# The biaxial strain in the (001) plane at which ZnO (P4_2/mnm) attains a specified minimum direct gap

This brief records a search for the biaxial strain in the (001) plane that brings the minimum direct gap of ZnO (P4_2/mnm) to 2.421 eV, to within 0.008 eV, using HSE06@PBE as implemented in GPAW. The structures used here are those obtained from an earlier relaxation with PBEsol. The runs were restricted to 0, +1, +2 and +3 %, and no other settings can be evaluated.

A first calculation is made at 0 %, with the result 2.583 eV. An extreme setting was used for the first run, and the resulting value exceeded the target. The remaining settings all lie on one side of it. Of these, +2 % came next and gave 2.474 eV. On a linear estimate from the last two runs, about +3.0 % is required. The run at +3 %, closest to this, gives 2.417 eV. The target is thereby reached within the tolerance, which ends the search after a total of three runs.

Table of all runs, listed in the order of execution:

```
strain (%),minimum direct gap (eV)
0,2.583
2,2.474
3,2.417
```